Which of 16 crystals of three elements has a transverse speed of sound of 1.65 km/s, within 0.09 km/s, was determined by calculating the transverse speed of sound of the candidates one by one with SevenNet-l3i5 in SevenNet. For each candidate, the mean nearest-neighbour distance obtained in earlier calculations is summarized in the table below.

```
candidate         structure  mean nearest-neighbour distance (Å)
Ca2In2O5               Pmm2                               2.1029
CoNi6Pt              P4/mmm                               2.4890
YGaO3                P6_3cm                               2.0118
NaCuF2               P4/mmm                               2.2820
Ge2SnO6                  C2                               1.7858
HfGeO3     cubic perovskite                               2.2138
TaVC2                P4/mmm                               2.1777
CoIrMo                 Imma                               2.5380
MgZnSe2              P6_3mc                               2.5144
YAl3F12               Im-3m                               1.8282
ScAlAs2              P4/mmm                               2.7013
Ba3HfO5              I4/mcm                               2.3183
Y4In3Cu               Im-3m                               3.2224
HfSnS4                   Pc                               2.5790
ThAsTe               P4/nmm                               3.1206
MnCoB2                 Amm2                               1.9666
```

Candidates were selected with the help of earlier results for crystals of three elements, which show that a larger mean nearest-neighbour distance mostly coincides with a lower transverse speed of sound.

The calculation for MnCoB2, chosen as the first candidate, yielded 3.92 km/s. The value being above the target, the next candidate was ThAsTe, which has a larger mean nearest-neighbour distance (3.1206 Å). It gave 1.64 km/s. Since this result lies within the tolerance, the search was concluded with this crystal.